**Setting the minimum direct gap of BiSbAs2O10 (P-1) by variation of biaxial strain in the (100) plane**

Calculations (PBE, GPAW) are used to find at which biaxial strain in the (100) plane the minimum direct gap of BiSbAs2O10 (P-1) equals 1.31 eV, to within 0.02 eV. Only the settings -2, -1, 0, +1 and +2 % are available for calculation.

The search begins at 0 %, which gives 1.15 eV.
Below target. To learn the direction, -2 % is tried next: 1.31 eV.
This falls within the tolerance, so no further settings were tried.